**Locating a prescribed volume per atom within crystals that contain lithium**

The aim is to find, among 9 crystals that contain lithium, one with a volume per atom of 10.8 Å³, within 0.3 Å³. Candidates are calculated one after the other with PBE+U in VASP 6.6.1.

The candidates and their known mean atomic masses:

| candidate | mean atomic mass (u) |
|---|---|
| Li3Ni3OF7 (R3m) | 24.7 |
| Li2CrNiO4 (Imma) | 23.6 |
| Na11Li3Co2O9 (P3) | 21.4 |
| LiCr2PbF9 (C2/c) | 37.6 |
| Li5Fe2Ni3O10 (P-1) | 24.1 |
| LiVTl2F6 (C2/c) | 58.1 |
| LiCo2BiO4 (P4/nmm) | 49.7 |
| Li2Gd2Ga8Fe (I4/mmm) | 72.5 |
| Li2Ti2CrO7 (P2_1/m) | 22.8 |

Earlier results for crystals that contain lithium show that those with a higher mean atomic mass mostly have a larger volume per atom. This guides the choice of candidates.

1. The search starts with Li5Fe2Ni3O10, which gives 9.0 Å³.
2. The value is too low. The candidate LiCr2PbF9 has a higher mean atomic mass, 37.6 u, and its result is 13.6 Å³.
3. By a linear estimate, the target corresponds to a mean atomic mass of about 29.4 u. Among the remaining crystals, Li3Ni3OF7 at 24.7 u is closest. It gives 10.8 Å³.

This matches 10.8 Å³ within the tolerance. The search ends here.